Finding a crystal with a chosen minimum direct gap among crystals that contain sulfur

Which of these 16 crystals that contain sulfur has a minimum direct gap of 3.5 eV, within 0.1 eV? I calculate the minimum direct gap one candidate at a time, with PBE in FLEUR MaX-R8.1. The geometries come from an earlier r2SCAN relaxation.

Known mean atomic mass for all candidates:

```
candidate	structure	mean atomic mass (u)
Sn4Te2SeS	Pm	105.13
ZnAl2S4	I-4	35.37
Na2HgS2	I4/mmm	62.14
MgCdS2	R-3m	50.21
ScCdS2Cl	P2/m	51.39
Na4SeS	P4/mmm	33.83
MgHgS2	R3m	72.25
MgCd2S3	P6_3mc	57.55
ZnCdSeS	Pm	72.21
Na3SbS4	I-43m	39.87
Sr2SeS	P4/mmm	71.57
HfTeS	R3m	112.72
MgS	zinc blende	28.18
PbS	rock salt	119.63
ZnCdSeS	P3m1	72.21
CdBiS2Br	C2/m	93.08
```

For crystals that contain sulfur, I know from earlier results that the minimum direct gap is mostly smaller when the mean atomic mass is higher. I pick candidates accordingly.

The first calculation, for MgHgS2, gives 0.8 eV. Below target. The next choice is MgS, with a lower mean atomic mass of 28.18 u, giving 3.5 eV. That is the crystal sought. I needed two runs to find it.